Controlling the volume per atom of ZrNbW2N4 (Pmm2) with the biaxial strain in the (001) plane

We want to find the biaxial strain in the (001) plane at which the volume per atom of ZrNbW2N4 (Pmm2) reaches 10.604 Å³, within 0.010 Å³. To answer this, we run r2SCAN calculations in VASP 6.6.1. Keep in mind that runs are possible at -1.5, -1, -0.5 and 0 % and at no other settings.

We begin at 0 %, which gives 10.680 Å³.

We know that stretching a crystal usually gives it more volume. With the current value too high, this points to −1 % as the next setting, and the run there gives 10.540 Å³.

A straight line through the last two runs reaches the target at about −0.54 %. The nearest setting available is −0.5 %, which gives 10.609 Å³.

With this, the target of 10.604 Å³ is met within the tolerance, and we stop.